To find the share of Cd replaced by Hg at which CdNi2Pb (P-6m2) has a density of 10.0 g/cm³, within 0.1 g/cm³, a series of PET-OMat-S calculations was run in UPET. Only the settings 0, 33.3, 66.7 and 100 % were available for the runs.

We start at 33.3 %, where the calculation yields 10.7 g/cm³. To learn which way the value moves, a second run is made at 66.7 %, since the result so far is too high. This run gives 11.3 g/cm³.

The direction of the last step was wrong. Going to 0 %, on the other side, gives 10.0 g/cm³. Since this falls within the tolerance, the search is finished.